Finding a crystal with a required shear modulus among crystals that contain gallium

Here we search 15 crystals that contain gallium for one with a shear modulus of 29 GPa, accepting a deviation of 2 GPa. The calculations, made one candidate at a time, use MACE-MPA-0 in MACE 0.3.16.

For each candidate, the formation energy is known from earlier calculations and is shown below.

| candidate | formation energy (eV/atom) |
|---|---|
| AlGa3Sb2As2 (R3m) | -0.235 |
| Ga4BiSb3 (Pmm2) | -0.117 |
| LiGa2Cd (P2/m) | -0.135 |
| Sc2AlGa3P5N (P31m) | -0.524 |
| AlGa3In2N6 (Cm) | -0.421 |
| Zn3AlGa2In3O12 (Cm) | -1.928 |
| SrGa2Pd2 (I4/mmm) | -0.725 |
| YAl2Ga4InN8 (Cm) | -0.749 |
| ScGaCu2O4 (C2/m) | -1.957 |
| Ga2In3As2P3 (R3m) | -0.261 |
| Ga2Cu3Ag3 (P-6m2) | 0.015 |
| Al2Ga3Bi2As3 (R3m) | -0.150 |
| Sc2GaN3 (P-6m2) | -1.298 |
| AlGaBi2O6 (R3) | -1.942 |
| Sc3Ga4InO12 (C2/m) | -2.595 |

It helps to know a trend seen in earlier results for crystals that contain gallium: a higher formation energy usually comes with a lower shear modulus. We rely on this trend when picking candidates.

We begin with Zn3AlGa2In3O12. Its shear modulus comes out as 57 GPa. Since the value is too high, the next candidate should have a higher formation energy. We take YAl2Ga4InN8 (-0.749 eV/atom) and find 68 GPa. The value for YAl2Ga4InN8 lies further from the target than before, so the formation energy cannot be the only consideration. We nevertheless continue with the search. We are above the target, so we look for a higher formation energy. The choice falls on Ga2Cu3Ag3, with 0.015 eV/atom, which gives 28 GPa. This is the crystal we were looking for, and the search ends here after three runs.